At which biaxial strain in the (001) plane does the volume per atom of PtSi (Pnma) come to 15.199 Å³, give or take 0.020 Å³? We answer this with PBE runs in VASP 6.6.1. The available settings are limited to -1, 0, +1 and +2 %, and the answer must be sought among these.

Run 1 at 0 % gives 15.368 Å³.

With the value too high and knowing that stretching a crystal usually gives it more volume, we step over to −1 %. That run gives 15.207 Å³.

That matches 15.199 Å³ within the tolerance. Search finished.